Finding the pressure at which InBSb2 (R3m) reaches a target density

We sought the pressure at which the density of InBSb2 (R3m) reaches 6.34 g/cm³, within 0.03 g/cm³, using PBEsol calculations in VASP 6.6.1. Only the settings 0, 1.5, 3 and 4.5 GPa are accessible in the present set of runs.

A first calculation at 0 GPa results in 5.99 g/cm³.

At this stage the result was too low. It is known that pressure raises the density, so 1.5 GPa was chosen next, giving 6.17 g/cm³.

At 3 GPa, the setting closest to the linear estimate of 2.9 GPa, the result is 6.34 g/cm³.

Since this result is within the tolerance, no further runs were needed. In total, the search took three runs.

For completeness, the table below gives every run described above in chronological order.

| pressure (GPa) | density (g/cm³) |
|---|---|
| 0 | 5.99 |
| 1.5 | 6.17 |
| 3 | 6.34 |